A band gap of 2.302 eV, within 0.090 eV, is looked for among 11 crystals that contain magnesium. Candidates are calculated singly with PBEsol in VASP 6.6.1. For reference, formation energy is listed below for all candidates, taken from calculations made earlier.

\begin{tabular}{lrr}
\hline
candidate & structure & formation energy (eV/atom) \\
\hline
Mg3SeS2 & I4/mmm & -1.401 \\
LiMg14Ga & Amm2 & -0.028 \\
MgZn2Se3 & P3m1 & -0.836 \\
Ca2MgC3N6 & C2/m & -0.859 \\
MgZn3Se4 & R3m & -0.791 \\
Y2MgCdNi & Cmmm & -0.348 \\
Mg2SiGeAs4 & I-4 & -0.259 \\
MgIn2GeO6 & R3 & -1.941 \\
Mg2TeSe & R-3m & -1.016 \\
MgZn3Se4 & P-43m & -0.791 \\
MgCu2GeTe4 & I-4 & -0.219 \\
\hline
\end{tabular}

For crystals that contain magnesium, earlier results indicate that the band gap is mostly smaller when the formation energy is higher. This trend was applied when selecting candidates.

1. For Y2MgCdNi, the first candidate, a band gap of 0.000 eV is calculated.
2. The value lies below the target, and a candidate with a lower formation energy is taken: Mg3SeS2 (-1.401 eV/atom), which gives 2.360 eV.

The search is complete at this point. The crystal sought is this one, found after two runs.